At which biaxial strain in the (001) plane does the in-plane stress of ZnPt (P4/mmm) reach −1.82 GPa, within 0.30 GPa? Calculations with PBE in VASP answer the question. Calculations are available only at -2, -1, +1 and +2 %.

The calculation at +1 %, the first in the series, gives 1.26 GPa.

The value found up to this point is too high. More stretching needs more tensile stress, so the search moves to −1 %, where the result is −1.71 GPa. The result is within the tolerance, and with that the search is complete after two runs.